# Finding the share of As replaced by P that gives NbAs2 (C2/m) a chosen linear thermal expansion coefficient at 300 K

Here we search for the share of As replaced by P that brings the linear thermal expansion coefficient at 300 K of NbAs2 (C2/m) to 5.2 ×10⁻⁶/K, to within 0.1 ×10⁻⁶/K. Each trial is a calculation with PBEsol in VASP. Only 0, 25, 50, 75 and 100 % are available as settings for the runs, and any answer must be chosen from among them.

The first run is made at 50 % and gives a value of 6.1 ×10⁻⁶/K. That lies above the target, and one run alone cannot tell us the direction. A second run at 25 % gives 6.4 ×10⁻⁶/K. Moving that way took us further from the target, so we try 100 % on the other side instead and get 5.2 ×10⁻⁶/K. This is close enough to 5.2 ×10⁻⁶/K to count as a match, so no further runs are needed. In total we made three runs.

The following table sums up each run discussed so far, starting with the earliest.

```
share replaced (%)  linear thermal expansion at 300 K (×10⁻⁶/K)
50                                                          6.1
25                                                          6.4
100                                                         5.2
```